**Crystals of four elements: selection by effective electron mass**

Among 12 crystals of four elements, one with an effective electron mass of 0.71 mₑ (tolerance 0.03 mₑ) is sought. Candidates are calculated one by one using SCAN in VASP 6.6.1. Prior to these calculations, all structures had been relaxed with PBEsol. For each candidate, the minimum direct gap from earlier calculations is as follows.

| candidate | structure | minimum direct gap (eV) |
|---|---|---|
| Ba2SrTi3O9 | Pm | 2.7 |
| Sr2ZrPbO6 | Pmm2 | 1.7 |
| Na2MoSnO6 | R-3 | 2.8 |
| Al3AsPN | Imm2 | 0.8 |
| GePbTeSe | R3m | 0.6 |
| Sr2MoPbO6 | Fm-3m | 0.7 |
| AlGaSbP | Pmm2 | 0.6 |
| ZrHf2Pb3O9 | Amm2 | 3.2 |
| CsRbTeI6 | F-43m | 1.7 |
| NaSr2IO6 | Fm-3m | 3.2 |
| AlGa2InO6 | P-3m1 | 2.8 |
| HfSnPb2O6 | P4mm | 3.0 |

In earlier results for crystals of four elements, minimum direct gaps and effective electron masses mostly moved in the same direction: a larger minimum direct gap, a larger effective electron mass. This trend guides the selection here.

Run 1: AlGaSbP, 0.16 mₑ. This is too low, so a crystal with a larger minimum direct gap is next: Sr2ZrPbO6, with 1.7 eV. It gives 0.30 mₑ. Since the result is below target, Ba2SrTi3O9 is chosen for its larger minimum direct gap of 2.7 eV. It gives 0.71 mₑ. That matches the target of 0.71 mₑ, so this crystal is the one sought. The search is complete after three runs.